A crystal with a mean nearest-neighbour distance of 2.54 Å, within 0.04 Å, was searched for among 13 crystals of space group P4/mmm. To this end, the mean nearest-neighbour distance was computed with UPET, using PET-OMAD-S, for one candidate at a time.

For each candidate, the mean atomic mass is already known and is given in the table below.

| candidate | mean atomic mass (u) |
|---|---|
| YScAg2 | 87 |
| Cs2InAuBr6 | 106 |
| ZrInN2 | 59 |
| Zn2AsH | 52 |
| Ba3GeSe4 | 100 |
| TaV | 116 |
| KCu4Se3 | 66 |
| LaPbS2 | 103 |
| RbPbI2Br | 125 |
| KLaSn2O6 | 51 |
| La6MgGa | 116 |
| TaNbCo6 | 78 |
| KCu4S3 | 49 |

The choice of the next candidate was based on earlier results for crystals of space group P4/mmm, according to which a higher mean atomic mass is mostly accompanied by a larger mean nearest-neighbour distance. A value of 2.19 Å was obtained for the first candidate, KLaSn2O6. A crystal with a higher mean atomic mass was required, since the result was too low. For TaNbCo6, with 78 u, the calculation yielded 2.54 Å. With this value, the crystal sought was found, and no further candidates were examined.